To find a crystal among 8 crystals with the cubic perovskite structure whose shear modulus equals 64.44 GPa within 3.00 GPa, we calculated the shear modulus candidate by candidate using PBEsol in VASP 6.6.1. The table below lists the formation energy of each candidate, as known from earlier calculations.

| candidate | formation energy (eV/atom) |
|---|---|
| LaAlO3 | -3.4493 |
| KCdF3 | -2.4039 |
| LiCdF3 | -2.0957 |
| RbCdF3 | -2.4315 |
| LaCuO3 | -2.1079 |
| NaCdF3 | -2.2263 |
| YTiO3 | -3.1151 |
| LaScO3 | -3.4425 |

Since earlier results for crystals with the cubic perovskite structure show that a lower shear modulus is mostly found where the formation energy is higher, the search was directed accordingly.

The initial calculation, for LiCdF3, gives 16.58 GPa.

As the value lies below the target, the search continued with KCdF3, which has a lower formation energy of -2.4039 eV/atom and gives 22.27 GPa.

This is below the target, so we turned to a crystal with a lower formation energy, namely YTiO3 (-3.1151 eV/atom), which gives 63.76 GPa.

This candidate is accordingly the crystal in question, which brought the search to an end.